This example searches among 8 crystals that contain nickel. The goal is a density of 11.14 g/cm³, within 0.20 g/cm³. Each run calculates one candidate with PBE in VASP. The mean atomic mass is known in advance for each crystal. Here are the values.

| candidate | mean atomic mass (u) |
|---|---|
| NiPt3Si4 (P4mm) | 94.5 |
| MgNi5Te6 (P-3m1) | 90.3 |
| Al4Ni3Pd (Im-3m) | 48.8 |
| NiSi (zinc blende) | 43.4 |
| Mg5NiS6 (P1) | 31.0 |
| NiO2 (C2/m) | 30.2 |
| Al4Ni (P-3m1) | 33.3 |
| Al5Ni (Cmmm) | 32.3 |

What do earlier results tell us? For crystals that contain nickel, the density is mostly higher when the mean atomic mass is higher. We pick candidates with this in mind.

The first candidate is MgNi5Te6. Its density comes out as 7.56 g/cm³. The value falls short of the target. Next is NiPt3Si4, with a higher mean atomic mass, namely 94.5 u. The calculation gives 11.10 g/cm³. So this is the crystal we wanted. The search took two runs.